The goal is an in-plane stress of −0.281 GPa for AlAsO4 (I-4), within 0.050 GPa, by adjusting the biaxial strain in the (001) plane. The runs below were done with PBEsol in VASP. Runs can be set up at -1.6, -0.8, +0.8 and +1.6 %, but not at any setting other than these.

The first calculation is at −1.6 % and yields −0.478 GPa. The value so far is too low. Since more stretching needs more tensile stress, the next setting to try is −0.8 %, which gives −0.247 GPa. That falls within the tolerance around the target, which ends the search. Between the runs, an interpolation gives about −0.918 % as the setting for exactly −0.281 GPa.